**Matching a set transverse speed of sound among crystals that contain indium**

Among 13 crystals that contain indium, one with a transverse speed of sound of 4.16 km/s, within 0.06 km/s, is sought. Each candidate gets its own PET-MAD-S 1.6 calculation in UPET. Each candidate is listed with its mean atomic mass, which is already known.

| candidate | mean atomic mass (u) |
|---|---|
| Al2InSb3 (P3m1) | 89 |
| Ga3InSb2N2 (R3m) | 74 |
| InSiP (R3m) | 58 |
| In2AsP (R3m) | 84 |
| AlInAsP (Pmm2) | 62 |
| Sc3GaIn2N6 (P2/m) | 43 |
| In3AsPN (P3m1) | 77 |
| CaLiIn2 (F-43m) | 69 |
| Ga3In2Sb5 (R3m) | 105 |
| Y3Al2InN6 (P3m1) | 43 |
| AlInAs2 (P3m1) | 73 |
| InAuPd2Sn (P3m1) | 129 |
| GaIn4Sb5 (Cm) | 114 |

The choice follows earlier results for crystals that contain indium: those with a higher mean atomic mass mostly have a lower transverse speed of sound.

A first calculation for InSiP gives 3.03 km/s. Since the value is too low, Sc3GaIn2N6 is tried next for its lower mean atomic mass of 43 u. It gives 4.20 km/s. That matches the target of 4.16 km/s within the tolerance. Search done after two runs.